Search over pressure for AlGa5Sb6 (P3m1). Goal: band gap 0.903 eV ± 0.020 eV. Each run uses r2SCAN in VASP. The available settings are limited to 0, 1.5, 3, 4.5 and 6 GPa.

First run, at 3 GPa: 0.772 eV. The result falls short of the target, but one point does not fix the direction. Second run at 4.5 GPa: 0.850 eV. By a linear estimate the target lies at about 5.5 GPa. The next run is at the nearest available setting, 6 GPa: 0.906 eV. This meets the target of 0.903 eV within tolerance, so no further runs are needed.

All runs described above are listed below in the order performed.

```json
[
  {"pressure (GPa)": 3, "band gap (eV)": 0.772},
  {"pressure (GPa)": 4.5, "band gap (eV)": 0.850},
  {"pressure (GPa)": 6, "band gap (eV)": 0.906}
]
```